Using PBE in CP2K 2026.2, we will calculate the volume per atom of 8 crystals of three elements one by one until we find one at 24.232 Å³, allowing a deviation of 0.500 Å³. To guide the choice, the table below gives the known mean atomic mass for every candidate.

| candidate | structure | mean atomic mass (u) |
|---|---|---|
| Ce2ZrO6 | I4/mmm | 52 |
| Cs2Pd3Se4 | Fmmm | 100 |
| SrCaH4 | P4/nmm | 22 |
| VW2Si6 | Fmmm | 65 |
| AlH2F | P4/mmm | 12 |
| Si3Ge4Pb | Amm2 | 73 |
| Ga2FePt | P4/mmm | 98 |
| LiWO3 | cubic perovskite | 48 |

Among crystals of three elements, those with a higher mean atomic mass have mostly shown a larger volume per atom in earlier results. That rule guides the choice here.

First on the list is Ce2ZrO6, which gives a volume per atom of 12.817 Å³.

Because the result is too low, we choose Cs2Pd3Se4, whose mean atomic mass of 100 u is higher. Its result is 31.282 Å³.

Next, we draw a straight line through the last two results. It meets the target near a mean atomic mass of 82 u, so we take Si3Ge4Pb, the closest remaining candidate at 73 u, and get 24.582 Å³.

This is the crystal we were looking for, so the search is finished.